Using PET-OMAD-S in UPET, we look for the share of P replaced by As that brings the Young's modulus of Cd2SiGeP4 (I-4) to 74 GPa, within 1 GPa. We treat the settings as a discrete list: 0, 25, 50, 75 and 100 %. A run at any value outside this list is not possible.

We begin at 75 %, which gives 80 GPa. The value lies above the target. A single run gives no direction, so we add a second run at 100 %, which gives 74 GPa. With this value inside the tolerance, the search is complete after two runs.